# Matching a required refractive index within crystals of space group R-3

The search covers 10 crystals of space group R-3 and seeks a refractive index of 1.64, within 0.05. The refractive index of each candidate is calculated separately with PBE in Quantum ESPRESSO.

The table below lists the band gap of every candidate, taken from earlier calculations.

| candidate | band gap (eV) |
|---|---|
| CaPdF6 | 2.02 |
| TiZnO3 | 3.08 |
| C | 3.43 |
| ZnSnCl6 | 1.72 |
| Li8ZrO6 | 4.93 |
| MgSnO3 | 2.59 |
| Cs8BaPbBr12 | 3.97 |
| WTeO6 | 1.54 |
| NaAsF6 | 4.85 |
| BaSnF6 | 5.57 |

Within crystals of space group R-3, earlier results link a larger band gap to a smaller value of refractive index in most cases. The candidates are chosen accordingly.

First, BaSnF6 is calculated, giving a refractive index of 1.36. This result is too low, so the next candidate has a smaller band gap: NaAsF6, with 4.85 eV. It gives 1.35. The result for NaAsF6 moved away from the target, against the rule of thumb, so the band gap does not account for everything. The search continues. To raise the value, the next candidate is C, with a smaller band gap of 3.43 eV. Its result is 2.69. The result lies above the target. The search therefore moves to Cs8BaPbBr12, whose band gap is larger at 3.97 eV, and obtains 1.68. The crystal therefore meets the requirement, and no further candidate is examined.